Among 16 crystals that contain yttrium, we looked for a formation energy of -3.5069 eV/atom, within 0.1000 eV/atom. The formation energy was computed with PBEsol in SIESTA 5.4.2 for one candidate at a time. The candidates and their mean nearest-neighbour distance, taken from earlier calculations, are given below.

| candidate | structure | mean nearest-neighbour distance (Å) |
|---|---|---|
| YGa3Ni | Cmmm | 2.518 |
| YScAlGaN4 | P2/m | 2.093 |
| YTaN2 | P6_3/mmc | 2.256 |
| YSc2N3 | P4/mmm | 2.250 |
| KYO2 | R-3m | 2.413 |
| Y3AlO6 | Cm | 2.017 |
| Y2AgO4 | I4/mmm | 2.164 |
| Y4O | Pm-3m | 2.645 |
| YTaO4 | C2/c | 1.963 |
| YScIn2O6 | P-3m1 | 2.136 |
| Y2ScGaN4 | C2/m | 2.237 |
| Y2PBrCl2 | Pmmm | 2.697 |
| YScIn2N4 | I-4m2 | 2.271 |
| YInCu2 | Heusler | 2.826 |
| YInN2 | R-3m | 2.385 |
| YH2Cl | P6/mmm | 2.293 |

The choice of candidates followed a trend from earlier results for crystals that contain yttrium. In these, the mean nearest-neighbour distance and the formation energy mostly rise together.

The first candidate is Y2AgO4. Its formation energy is -2.6280 eV/atom. The value is too high. The next candidate, YTaO4, has a smaller mean nearest-neighbour distance of 1.963 Å and gives -3.4580 eV/atom. The result lies within the tolerance. This crystal is the one sought for a target of -3.5069 eV/atom, found after two runs.